### Searching among crystals that contain phosphorus for a crystal with a target minimum direct gap

This experiment searches 10 crystals that contain phosphorus for a minimum direct gap of 0.95 eV, allowing 0.04 eV either way. Each candidate is calculated separately with LDA, using Elk. The structures used here had been relaxed beforehand with a different method, PBEsol.

The table gives the known mean atomic mass of all candidates.

| candidate | mean atomic mass (u) |
|---|---|
| Ga3As2P (P3m1) | 65 |
| ZnHgPI (Pmm2) | 106 |
| GaIn3P4 (P-43m) | 67 |
| ZnInPS (R3m) | 61 |
| GaAlP2 (P-4m2) | 40 |
| AlIn2P3 (Imm2) | 58 |
| Al2SbP (R3m) | 52 |
| Al2BP3 (P3m1) | 26 |
| Ca3PCl3 (Pm-3m) | 37 |
| VFeP (half-Heusler) | 46 |

In earlier results for crystals that contain phosphorus, those with a higher mean atomic mass mostly had a smaller minimum direct gap. This trend is used to decide which candidate to try next. We start with ZnInPS. Its minimum direct gap comes out as 0.59 eV. The value is too low, so the search turns to a lower mean atomic mass: GaAlP2, at 40 u, gives 1.54 eV. A linear estimate from the last two results places the target near a mean atomic mass of 53 u. The closest remaining candidate is Al2SbP, with 52 u, which yields 0.31 eV. The straight line through the two latest results reaches the target at a mean atomic mass near 46 u, so VFeP, at 46 u the nearest remaining choice, is calculated next. It gives 0.97 eV. With this the search is complete. This crystal meets the target of 0.95 eV within the tolerance.